A mean nearest-neighbour distance of 2.38 Å, within 0.02 Å, was sought among 11 crystals of space group Imm2 that contain phosphorus by calculating one candidate at a time with PET-OMAD-S in UPET.

The following table gives the known mean atomic mass of every candidate.

| candidate | mean atomic mass (u) |
|---|---|
| Ga5P4N | 49 |
| In2BAsP2 | 63 |
| Ga2InSb2P | 88 |
| Al2BAsP2 | 34 |
| Ga4InP5 | 55 |
| NbAs2PI2 | 88 |
| AlIn2P3 | 58 |
| Al2AsP | 40 |
| TaNb5P6 | 69 |
| Al3AsPN | 33 |
| Ga2In3As2P3 | 73 |

In the search, use was made of the tendency, seen in earlier results for crystals of space group Imm2 that contain phosphorus, of a higher mean atomic mass to go mostly with a larger mean nearest-neighbour distance. The calculation for Al3AsPN, taken first, gave 2.18 Å. This result is too low, so a candidate with a higher mean atomic mass was taken next: Ga4InP5, with a mean atomic mass of 55 u. It gave 2.37 Å. Since the result corresponds to the target of 2.38 Å, this crystal was taken as the one sought.